**Finding the number of layers that gives B2O3 (R-3c) a chosen minimum direct gap**

For B2O3 (R-3c), the question is at which number of layers the minimum direct gap reaches 7.5 eV, within 0.1 eV. Calculations with HSE06@PBE in GPAW answer it one run at a time. Before these calculations, each structure was relaxed with another method, r2SCAN+rVV10. It helps to keep in mind that the calculations cover just 1, 2, 3 and 4 layers, and nothing beyond these settings.

The first run, at 3 layers, gives 7.2 eV. This falls short of the target. One result alone cannot tell us the direction to go, so we try 2 layers next and get 7.5 eV. The value now falls within the accepted range around the target, so the search is complete after two runs.